There are 12 crystals that contain lead to choose from. The target is a longitudinal speed of sound of 3.555 km/s, with a tolerance of 0.050 km/s. The candidates are calculated one after another with PET-OMAD-S in UPET. The next table shows one value per candidate. It is the mean nearest-neighbour distance, taken from earlier calculations.

| candidate | structure | mean nearest-neighbour distance (Å) |
|---|---|---|
| Si3GeSnPb3 | Cm | 2.55 |
| Pb6Te2Se3S | Pm | 3.05 |
| Si3Ge5SnPb | Cm | 2.45 |
| Si3Ge3Pb2 | Cm | 2.46 |
| GeSn4PbSe6 | C2/m | 2.90 |
| Sr3PbS4 | Pm-3m | 2.98 |
| Sn3Pb3Te5S | Pmmm | 3.10 |
| Cd2SnPb2Se5 | R3m | 2.92 |
| CdPb3Te2SeS | P1 | 2.98 |
| CdPb2S3 | P-3m1 | 2.83 |
| AgPb3 | Cu3Au type | 3.36 |
| Mg3PbSe4 | Pm-3m | 2.84 |

We use a trend to guide the search. For crystals that contain lead, earlier results link a larger mean nearest-neighbour distance to a lower longitudinal speed of sound in most cases.

First, Si3Ge5SnPb is calculated. The result is 4.370 km/s. The value lies above the target. A crystal with a larger mean nearest-neighbour distance is therefore next. This is CdPb2S3, at 2.83 Å. The result is 3.566 km/s. The target of 3.555 km/s is met within the tolerance. The search over crystals took two runs.